Among 10 crystals that contain antimony, I searched for one with a density of 3.0 g/cm³, to within 0.1 g/cm³, calculating candidates one by one with PBEsol in VASP. I already have the mean atomic mass for all candidates, as follows.

| candidate | structure | mean atomic mass (u) |
|---|---|---|
| Ga4SbPN2 | I-42m | 57 |
| YSbO4 | I4_1/amd | 46 |
| VCdSb2 | R3m | 102 |
| Al6SbAsP4 | Cm | 40 |
| InGeSbSe4 | I-4m2 | 89 |
| FeNiSbI | P3m1 | 91 |
| Ca2Mg4Bi3Sb | P3m1 | 93 |
| ScCdSbS4 | I-4 | 58 |
| Ga2In2BiSbAs2 | Pm | 106 |
| Mg2SbCl | P3m1 | 51 |

I rely on a trend seen in earlier results for crystals that contain antimony: those with a higher mean atomic mass mostly have a higher density.

The first candidate is InGeSbSe4, and its density comes out as 6.0 g/cm³.

That is too high, so I take a crystal with a lower mean atomic mass: YSbO4, with 46 u. It gives 5.2 g/cm³.

Too high, so I move to a lower mean atomic mass and pick Al6SbAsP4 (40 u). The result is 3.0 g/cm³.

I stopped here, since this crystal fits the target of 3.0 g/cm³.